We searched for the biaxial strain in the (010) plane that brings the density of SrZr2PbO6 (Pmm2) to 6.19 g/cm³ within 0.01 g/cm³, using MACE-MPA-0 in MACE. We can run at -1.6, -0.8, 0, +0.8 and +1.6 % and at no other setting.

Starting at 0 %, we obtain 6.32 g/cm³.

+0.8 % is run next, because the value is too high and stretching a crystal usually lowers its density. It gives 6.26 g/cm³.

From a straight line through the last two runs, the estimate is +1.73 %. The run at +1.6 %, nearest to it, gives 6.19 g/cm³.

That matches 6.19 g/cm³ within tolerance, so the search stops here, after three runs.